Which biaxial strain in the (100) plane brings the in-plane stress of NaLiMg2F6 (Amm2) to -1.2 GPa, within 0.3 GPa? The answer is sought with PBEsol+D3 in SIESTA 5.4.2. Calculations are available only at the following settings: -2, -1, +1 and +2 %.

We start at -2 % and obtain -3.1 GPa.

The value so far is too low. Since more stretching needs more tensile stress, the next run moves to -1 %, which gives -1.3 GPa.

With this value inside the tolerance, no further runs are needed.